Aim: find which of 8 crystals of space group P-43m that contain sulfur reaches a Young's modulus of 11.3 GPa, give or take 1.0 GPa. Method PBE, program CP2K 2026.2, one crystal at a time. For each candidate the mean nearest-neighbour distance is already known from earlier calculations, as follows.

| candidate | mean nearest-neighbour distance (Å) |
|---|---|
| Cs4SnS4 | 2.9525 |
| Cd4Te3S | 2.7195 |
| K4SnS4 | 2.8055 |
| Cd4TeS3 | 2.6287 |
| Rb4SnS4 | 2.8727 |
| NbAg3S4 | 2.4336 |
| Li3NbS4 | 2.3813 |
| NbCu3S4 | 2.3493 |

My choice follows earlier results for crystals of space group P-43m that contain sulfur, in which a larger mean nearest-neighbour distance mostly came with a lower Young's modulus.

I begin with Li3NbS4 and get 15.7 GPa. Since the value is too high, I pick NbAg3S4, whose mean nearest-neighbour distance is larger at 2.4336 Å. Result: 29.7 GPa. Against the rule of thumb, NbAg3S4 takes me further from the target. The mean nearest-neighbour distance alone does not decide it, and I go on. Since the value is too high, I pick Cd4TeS3, whose mean nearest-neighbour distance is larger at 2.6287 Å. Result: 43.4 GPa. Cd4TeS3 does not follow the guide: its result is further off. So mean nearest-neighbour distance is not the only thing that matters, and I continue. Since the value is too high, I pick Cs4SnS4, whose mean nearest-neighbour distance is larger at 2.9525 Å. Result: 11.7 GPa. This is the crystal sought. Search finished after four runs.